## Finding the strain along [001] under uniaxial stress that gives HfO2 (Pca2_1) a set density

We want to find the strain along [001] under uniaxial stress at which the density of HfO2 (Pca2_1) reaches 10.613 g/cm³, within 0.007 g/cm³. We answer this with calculations using PBEsol in the unnamed code. The runs are limited to -2.25, -1.5, -0.75 and 0 %.

The first result, at −2.25 %, is 10.706 g/cm³. It is known that stretching a crystal usually lowers its density. The current value is too high, so the next setting was −1.5 %. This run gave 10.660 g/cm³. From the last two runs, a straight line puts the target near −0.73 %. We use −0.75 %, which is nearest. This gives 10.615 g/cm³. That is close enough to the target of 10.613 g/cm³. The search stops here.